Biaxial strain in the (001) plane and the density of IrRu3O8 (C2/m)

At which biaxial strain in the (001) plane does the density of IrRu3O8 (C2/m) reach 7.901 g/cm³, within 0.009 g/cm³? GFN1-xTB calculations in tblite 0.8.0 answer this. The answer is limited to the computed settings, which are -1.5, -0.75, 0, +0.75 and +1.5 %.

At 0 %, the starting point, the result is 7.997 g/cm³. The last result is too high. As stretching a crystal usually lowers its density, the next candidate is +1.5 %, whose run gives 7.907 g/cm³. The result lies within the tolerance, and the search stops here.